## Screening crystals of space group I-4m2 for a given lattice parameter a

The aim is to find, among 8 crystals of space group I-4m2, a crystal whose lattice parameter a is 3.051 Å within 0.040 Å. Each candidate is calculated in turn with Tersoff in LAMMPS.

The table gives the mean atomic mass, already known, for every candidate.

| candidate | mean atomic mass (u) |
|---|---|
| SiGe5 | 65.2 |
| Si2Ge | 42.9 |
| Si9Ge | 32.5 |
| Si5Ge | 35.5 |
| SiGe2 | 57.8 |
| SiGe9 | 68.2 |
| Si2C3 | 18.4 |
| SiC | 20.0 |

Within crystals of space group I-4m2, mean atomic mass and lattice parameter a mostly rise together in earlier results, with a higher mean atomic mass giving a larger lattice parameter a. This guides which candidate comes next.

The first calculation, for Si5Ge, gives 3.870 Å. Since the value is too high, Si2C3 follows, with its lower mean atomic mass of 18.4 u. The result is 2.959 Å. Linear estimate from the last two results: a mean atomic mass of about 20.1 u. The closest remaining candidate is SiC, at 20.0 u, giving 3.030 Å. It is therefore the crystal that was sought, and no further candidates need checking.